# The biaxial strain in the (100) plane that gives PtSn2SeS5 (Cm) a chosen density

We seek the biaxial strain in the (100) plane for which the density of PtSn2SeS5 (Cm) equals 5.95 g/cm³ within 0.01 g/cm³. The calculations are done with SevenNet-0+D3(BJ) using SevenNet 0.13.0. Only the settings 0, +1, +2 and +3 % were available for the runs.

At +1 %, the calculation yields 5.88 g/cm³.

The result so far is too low. It is known that stretching a crystal usually lowers its density. The next run therefore uses 0 %. It gives 5.96 g/cm³.

The result is within the tolerance. No further runs are needed.